The question is which of 12 crystals of space group R3m that contain selenium has a formation energy of -0.629 eV/atom, within 0.020 eV/atom. The formation energy is calculated one candidate at a time with PBEsol in the unnamed plane-wave code.

Each candidate's mean atomic mass is already known. The table below shows these values.

```
candidate,mean atomic mass (u)
Cd2TeSe,107.85
Zn2Hg3Te4Se,132.19
ScInSe2,79.43
AlAgSeS,61.47
InAgSeS,83.43
MnCoSeS,56.23
CaAl4As4Se,52.67
Cd6Hg2Se5S3,97.92
Sn4Te3Se,117.08
Sn4SeS7,64.85
Cd5Se2S3,81.62
Hg5TeSeS3,130.57
```

The choice of candidates follows a trend seen in earlier results for crystals of space group R3m that contain selenium. In these, a higher mean atomic mass usually comes with a higher formation energy.

Candidate one is InAgSeS. Its calculated formation energy is -0.352 eV/atom. The result exceeds the target. So we choose CaAl4As4Se, whose mean atomic mass is lower at 52.67 u. Its result is -0.627 eV/atom. This matches the target of -0.629 eV/atom within the tolerance. It is the crystal that was sought.